### Finding the share of Sr replaced by Pb at which SrLiN (P4_2/mmc) reaches a given density

Using the unnamed code and PBE, we sought the share of Sr replaced by Pb at which the density of SrLiN (P4_2/mmc) comes to 5.27 g/cm³, with a tolerance of 0.20 g/cm³. The possible settings are 0, 25, 50, 75 and 100 %, and no others.

A first calculation at 25 % yields 4.25 g/cm³. This falls short of the target, but a single run cannot show the direction. At 75 %, the second run yields 6.23 g/cm³. From a straight line through the last two runs, the estimate is 51 %. The run at 50 %, nearest to it, gives 5.23 g/cm³. The target, 5.27 g/cm³, is met within tolerance, and the search ends.